# Search over the thickness of a film with (11-20) faces for a target ionisation energy of AlGa3AsP3 (R3m)

We searched for the thickness of a film with (11-20) faces that brought the ionisation energy of AlGa3AsP3 (R3m) to 5.365 eV, within 0.007 eV, using PBEsol calculations performed with VASP 6.6.1. The grid of settings comprised 3.9, 5.8, 7.8 and 9.7 Å only.

The search began at 9.7 Å, where the value was 5.313 eV.

Since the result from the extreme setting used first was too low, all remaining candidates lay on one side of it. The run with 5.8 Å followed and yielded 5.380 eV.

Because the target fell between the results for 5.8 Å and 9.7 Å, the search continued at 7.8 Å, which lies between them. The result was 5.362 eV.

This agreed with the target of 5.365 eV within the tolerance, and no more runs were needed after three runs.